Finding the share of Al replaced by Ag that gives Al (fcc) a target entropy at 298 K

Using PET-OMAD-S in UPET, the share of Al replaced by Ag was adjusted from run to run to bring the entropy at 298 K of Al (fcc) to 36.4 J/(K·mol of atoms), within 0.7 J/(K·mol of atoms). The available settings are limited to 0, 25, 50, 75 and 100 %.

The search begins at 25 %, which yields 34.5 J/(K·mol of atoms).

The result is under the target, but one run alone gives no direction. At 50 %, the value is 36.7 J/(K·mol of atoms).

That lies close enough to 36.4 J/(K·mol of atoms), and the search stops after two runs.

By interpolation, the value of exactly 36.4 J/(K·mol of atoms) corresponds to roughly 46.6 %.